**Searching among crystals that contain nitrogen for a crystal with a chosen minimum direct gap**

Calculations at the LDA level in SIESTA are used here to find, one by one, which of 10 crystals that contain nitrogen has a minimum direct gap of 0.90 eV, within 0.07 eV. These results rest on structures relaxed earlier with PBEsol. Each candidate comes with a known mean atomic mass, listed here.

| candidate | mean atomic mass (u) |
|---|---|
| AlIn2N3 (R3) | 49.8 |
| Ga2In3N5 (Cm) | 55.4 |
| ZnSiN2 (Pna2_1) | 30.4 |
| Zr3Si3N8 (R3) | 33.6 |
| BC2N (P222_1) | 12.2 |
| Sc3Al2InN6 (Cm) | 32.3 |
| YSc2Ga2N5 (R-3m) | 38.8 |
| SiGe5N8 (I-4) | 35.9 |
| ScIn6BN8 (P-42m) | 53.5 |
| Sc3In5N8 (P222) | 51.3 |

Guiding the choice is a rule from earlier results for crystals that contain nitrogen: as mean atomic mass rises, minimum direct gap mostly falls. The first candidate is BC2N, with a minimum direct gap of 2.13 eV. Since the result is above the target, ZnSiN2 is chosen next for its higher mean atomic mass of 30.4 u. Its result is 3.98 eV. Contrary to the rule of thumb, the value for ZnSiN2 lies further off, so mean atomic mass does not settle everything. The search goes on from here. Since the result is above the target, Ga2In3N5 is chosen next for its higher mean atomic mass of 55.4 u. Its result is 0.28 eV. Next, Sc3In5N8 is chosen, since its mean atomic mass of 51.3 u lies nearest to the 51.2 u given by a straight line through the last two results. It gives 1.45 eV. Joining the last two results by a straight line gives a mean atomic mass of about 53.2 u. ScIn6BN8, with 53.5 u, is nearest among those left and yields 0.92 eV. After five runs, ScIn6BN8 gives 0.92 eV, which is close enough to 0.90 eV.